We seek, among 14 films with (100) faces, a crystal whose ionisation energy is 5.439 eV to within 0.100 eV. Each candidate is calculated in turn using PBEsol in the unnamed plane-wave code. From earlier calculations, the candidates have the following band gap:

| candidate | crystal structure | film | band gap (eV) |
|---|---|---|---|
| HfSiO4(100) | Pmn2_1 | 8.9 Å | 3.2 |
| Si3Sn(100) | C2/m | 6.6 Å, H-capped | 1.1 |
| SiO2(100) | Pna2_1 | 12.7 Å | 2.4 |
| Lu4S5O(100) | C2 | 19.6 Å | 2.4 |
| ZrHfO4(100) | Pmmn | 8.9 Å | 3.1 |
| CsAg3S2(100) | C2/m | 7.3 Å | 0.9 |
| LuCrO3(100) | Pnma | 5.5 Å | 0.4 |
| Mg2SiSnN4(100) | I-4 | 11.8 Å | 0.2 |
| Mg2AlAgS4(100) | I-42m | 8.5 Å | 1.6 |
| GeO2(100) | rutile | 8.9 Å | 2.2 |
| SiC(100) | C2/m | 19.9 Å | 0.3 |
| GaAlN2(100) | P-4m2 | 4.7 Å | 1.4 |
| AlCu2BS4(100) | I-4 | 10.1 Å | 0.6 |
| SiGeN2O(100) | P2_1 | 4.8 Å | 2.8 |

Earlier results for films with (100) faces show that those with a larger band gap mostly have a higher ionisation energy. This guides the choice of the next candidate.

The first run concerns Si3Sn(100) and gives 4.730 eV. This is too low, so a crystal with a larger band gap is tried next: Mg2AlAgS4(100), whose band gap is 1.6 eV. It gives 6.270 eV. From the last two results, a linear estimate gives a band gap of roughly 1.3 eV. Among the candidates left, GaAlN2(100) is nearest with 1.4 eV. The result is 5.392 eV. The search therefore ends with this crystal.